Target: a lattice parameter a of 4.012 Å for BaSi2 (CdI2 type), with a tolerance of 0.002 Å. We vary the share of Ba replaced by Na and calculate each case with HSE06 in the unnamed code. The available runs are at 0, 5.56, 11.11 and 16.67 % only.

The first calculation is at 16.67 %, and it gives 3.999 Å. The first run used a setting at the end of the range. Its result was too low. Only settings on one side remain. The next run uses 5.56 %. It gives 4.029 Å. The linear estimate from the last two runs is about 11.9 %. The nearest setting we can use is 11.11 %: 4.012 Å. That lands within the tolerance around the target 4.012 Å, and we stop.

The table below lists every run described above, in the order they were made.

```
share replaced (%)  a (Å)
16.67               3.999
5.56                4.029
11.11               4.012
```